**Picking a crystal by electron affinity from among sheets that contain platinum**

Let's find a crystal among 10 sheets that contain platinum whose electron affinity is 5.2 eV, within 0.1 eV. We run GPAW with HSE06@PBE on one candidate at a time. One thing to keep in mind is that the structures were relaxed with PBE+D3(BJ) before these calculations were done.

Each candidate's band gap is already known from earlier calculations, and the table collects them:

| candidate | form | band gap (eV) |
|---|---|---|
| PdPtCl4 | 2 layers | 2.4 |
| HfPtS4 | 2 layers | 1.6 |
| PtS2 | single layer | 2.7 |
| PtSe2 | parallel, Se over a deeper Se | 0.5 |
| PtO2 | 5 layers | 2.9 |
| HfPtSe4 | 2 layers | 1.0 |
| HfPt2Se6 | single layer | 1.2 |
| Hf4PtSe2S8 | single layer | 1.6 |
| PtSnS4 | 3 layers | 1.9 |
| PtTe2 | turned 180°, Te over Te | 0.6 |

Earlier results for sheets that contain platinum show that those with a larger band gap mostly have a larger electron affinity, and we use this to guide the choice.

1. Starting with HfPtS4, the electron affinity is 4.9 eV.
2. With the value below the target, PdPtCl4 is tried next for its larger band gap of 2.4 eV. The result is 4.9 eV.
3. As the result falls short of the target, PtO2, with a larger band gap of 2.9 eV, is calculated next and gives 5.2 eV.

That matches the target of 5.2 eV, and we can stop after three runs.